Which pressure gives SrGeO3 (R32) the wanted density

Calculations with PBE in VASP serve to determine the pressure at which SrGeO3 (R32) reaches a density of 5.766 g/cm³, within 0.040 g/cm³. The accessible settings are limited to 0, 5, 10, 15 and 20 GPa, and no intermediate values can be run.

At 0 GPa, the first run gives 5.221 g/cm³. At this stage the value is too low. Given that pressure raises the density, 5 GPa is the setting to try next, and it gives 5.426 g/cm³. From a linear estimate through the last two runs, the target lies near 13.3 GPa. The run at 15 GPa, the closest available, gives 5.773 g/cm³. This is within the tolerance of the target, and the search ends.